A target change in volume per atom among point defects in crystals that contain carbon

This search looks for a change in volume per atom of 3.981 %, within 0.200 %, among 11 point defects in crystals that contain carbon. Each candidate is calculated in turn with MACE-MPA-0 in MACE.

Known values of the distance to the site's neighbours, from earlier calculations, are listed for each candidate in the table.

```
candidate  crystal structure                      defect  mean distance to neighbours (Å)
TiMoC                   P3m1   N-doped, cell of 27 atoms                           2.1147
GePb3C2                 P3m1                     12.5% B                           2.3080
WSiC2                   P3m1   N-doped, cell of 36 atoms                           1.9223
ScTaC2                  R-3m  Si-doped, cell of 28 atoms                           2.4611
ZrHfCN                   R3m   P-doped, cell of 28 atoms                           2.4665
Si3Ge2C                   Cm   P-doped, cell of 36 atoms                           2.3615
TiTaC2                  R-3m   W-doped, cell of 28 atoms                           2.1940
SnC              zinc blende                       25% B                           1.7703
Si2GeC                  P3m1                      25% Ga                           2.4288
Ti2CS               P6_3/mmc  Hf-doped, cell of 32 atoms                           2.2289
Hf8C5                   R-3m                    12.5% Ta                           2.1668
```

In earlier results for point defects in crystals that contain carbon, a larger distance to the site's neighbours usually accompanies a larger change in volume per atom. Candidates are chosen with this in mind.

Our first candidate, N-doped WSiC2, yields -1.240 %. The value lies below the target, so we move to a larger distance to the site's neighbours. Hf8C5 with 12.5% Ta has 2.1668 Å and gives -1.709 %. Against the rule of thumb, Hf8C5 with 12.5% Ta increases the distance to the target. The distance to the site's neighbours is thus not all that counts. Since the value is below the target, we try P-doped Si3Ge2C, with a larger distance to the site's neighbours of 2.3615 Å. This gives 3.927 %. With this result inside the tolerance, the search identifies this crystal and stops.